Searching crystals that contain silicon for a target density

The aim is a density of 3.8 g/cm³ (within 0.2 g/cm³) among 10 crystals that contain silicon. rev-vdW-DF2 calculations in CP2K 2026.2 treat one candidate at a time. Each candidate's mean atomic mass, available beforehand, is tabulated below.

```
candidate	structure	mean atomic mass (u)
Si2GeO6	C2	24.98
HfNbVSi6	P2	54.54
HfSiGe4N8	C2/m	43.51
NbVW2Si5	Cm	72.44
SiC	P6_3mc	20.05
Si3SnC2	Cm	37.83
VPtSiGe	Pm	86.68
PdPt3Si3Ge	Pm	106.07
SiGe2C	R3m	46.34
Hf3Si2Ge4	C222	98.02
```

Among crystals that contain silicon, a higher mean atomic mass has mostly gone with a higher density in earlier results. The choice of candidates follows this trend. First in line is VPtSiGe, with a density of 9.3 g/cm³. Next is Si2GeO6, whose mean atomic mass of 24.98 u is lower. Its result is 3.3 g/cm³. Next comes Si3SnC2, whose mean atomic mass of 37.83 u is closest to the linear estimate of 30.12 u. Its result is 3.8 g/cm³. Si3SnC2 meets the target with 3.8 g/cm³, after three runs.